We look for the strain along the line at right angles to a shortest lattice vector under uniaxial stress that gives GeS (single layer) an electron affinity of 3.31 eV, within 0.01 eV, using PBEsol calculations in VASP. The available runs cover -0.8, 0, +0.8 and +1.6 % and nothing in between.

At 0 %, the first calculation yields 3.33 eV.
The result lies above the target, and one run cannot tell whether to raise or lower the setting. A second run at +1.6 % probes this and gives 3.39 eV.
Drawing a straight line through the last two points puts the target near -0.53 %. The closest setting we can use is -0.8 %, and it yields 3.30 eV.
This result falls inside the tolerance, and the search stops here.

For reference, the runs appear below in the sequence in which they were made.

```
strain (%)  electron affinity (eV)
0                             3.33
1.6                           3.39
-0.8                          3.30
```